## Selection of a crystal with a given minimum direct gap from crystals of space group P3m1 that contain phosphorus

The question is which of 10 crystals of space group P3m1 that contain phosphorus has a minimum direct gap of 0.45 eV, within 0.09 eV. The minimum direct gap is calculated for one candidate at a time with HSE06 in VASP 6.6.1. Prior to these calculations, the structures were relaxed with PBE. The mean atomic mass is already known for each candidate and is listed below.

```
candidate   mean atomic mass (u)
Al2GaP3                    36.10
Al6AsP5                    32.64
Ga4As3P                    66.83
Al4B4As3P5                 33.18
AlIn2P3                    58.26
In3AsP2                    80.22
GaAlP2                     39.66
MgSnP2                     51.24
Al4As3P                    45.46
In4As3P                    89.38
```

Previous calculations on crystals of space group P3m1 that contain phosphorus mostly show a smaller minimum direct gap for those with a higher mean atomic mass. The search was guided accordingly.

The search is started with Al6AsP5. Its minimum direct gap is found to be 2.73 eV. The result is above the target. In3AsP2, whose mean atomic mass is higher (80.22 u), is calculated next, and 0.75 eV is obtained. Fitting a straight line to the last two results gives a mean atomic mass of about 87.43 u. So In4As3P is next, at 89.38 u. Its result is 0.41 eV. This crystal is therefore the one that was sought, and the search ends after three runs.